### Finding a crystal with a set Fermi velocity among crystals that contain molybdenum

Out of 9 crystals that contain molybdenum, we want the one with a Fermi velocity of 6.333 ×10⁵ m/s within 0.100 ×10⁵ m/s. The Fermi velocity comes from r2SCAN calculations in GPAW, done candidate by candidate. Keep in mind that the geometries were taken from an LDA relaxation done beforehand. The candidates and their known mean atomic mass are listed in the table below.

```json
[
  {"candidate": "TiMo", "structure": "Cmme", "mean atomic mass (u)": 72},
  {"candidate": "TiAlMo2", "structure": "Heusler", "mean atomic mass (u)": 67},
  {"candidate": "TiMo", "structure": "Cmmm", "mean atomic mass (u)": 72},
  {"candidate": "TiMo", "structure": "CsCl type", "mean atomic mass (u)": 72},
  {"candidate": "Ta3Mo", "structure": "P4/mmm", "mean atomic mass (u)": 160},
  {"candidate": "IrMo", "structure": "WC type", "mean atomic mass (u)": 144},
  {"candidate": "NiMoSi", "structure": "half-Heusler", "mean atomic mass (u)": 61},
  {"candidate": "AgMo", "structure": "WC type", "mean atomic mass (u)": 102},
  {"candidate": "TiMo", "structure": "R-3m", "mean atomic mass (u)": 72}
]
```

For crystals that contain molybdenum, earlier results show a Fermi velocity that is mostly higher where the mean atomic mass is higher. We let this guide which candidate to try. We start with TiMo (R-3m), which gives 4.473 ×10⁵ m/s. To bring the value up we choose a higher mean atomic mass: AgMo has 102 u and gives 6.314 ×10⁵ m/s. The result lies within the tolerance, so this crystal is the one we wanted.